## Tuning the volume per atom of Pb (fcc) by share of Pb replaced by Ag

Question: at which share of Pb replaced by Ag does the volume per atom of Pb (fcc) reach 16.50 Å³, within 0.70 Å³? Calculations with PET-OMAD-S in UPET are used to answer it. Only the following settings can be checked: 0, 25, 50, 75 and 100 %.

First, at 0 %: 30.06 Å³. Run one was made at the end of the range and returned too high a value. That leaves settings on one side only. 25 % comes next and gives 26.76 Å³. The last step went the right way but not far enough, so 50 %, further on, is next. It gives 22.74 Å³. From the last two points, a linear estimate places the target at about 89 %. The run at 100 %, the closest setting, returns 16.60 Å³. This lies within tolerance of the target of 16.50 Å³, and the search ends after four runs.